Here 10 phosphorus-doped crystals are searched for a substitution energy of 0.244 eV, within 0.060 eV. rev-vdW-DF2 runs in Quantum ESPRESSO take them one after another.

The distance to the site's neighbours of every candidate is known from earlier calculations and listed below.

```
candidate  crystal structure                     defect  mean distance to neighbours (Å)
Mo2Te3S                 P3m1  P-doped, cell of 24 atoms                             2.45
TiMoTe2S2               P3m1  P-doped, cell of 24 atoms                             2.43
WMoTe3S                 P3m1  P-doped, cell of 24 atoms                             2.45
WS2                 P6_3/mmc  P-doped, cell of 24 atoms                             2.43
Mo2Te3Se                P3m1  P-doped, cell of 24 atoms                             2.43
TaWSe4                 P-6m2  P-doped, cell of 24 atoms                             2.44
TaWS4                  P-6m2  P-doped, cell of 24 atoms                             2.46
PdPtSe4               P2_1/c  P-doped, cell of 24 atoms                             2.37
TiMoTe3Se               P3m1  P-doped, cell of 24 atoms                             2.43
WMoTe2SeS               P3m1  P-doped, cell of 24 atoms                             2.41
```

In earlier results on phosphorus-doped crystals, distances to the site's neighbours and substitution energies mostly rise together: a larger distance to the site's neighbours, a higher substitution energy. That guides the choice.

Starting with P-doped WMoTe3S gives 1.173 eV. Too high. A crystal with a smaller distance to the site's neighbours comes next: P-doped WMoTe2SeS, at 2.41 Å. It gives 0.924 eV. To bring the value down, the next candidate has a smaller distance to the site's neighbours: P-doped PdPtSe4 (2.37 Å). It returns −0.137 eV. No match was found. Given the rule that guided the search and the values found so far, the distance to the site's neighbours of the wanted crystal should fall between 2.37 Å and 2.41 Å. Every untried candidate lies outside that range. The nearest value came from P-doped PdPtSe4, at −0.137 eV.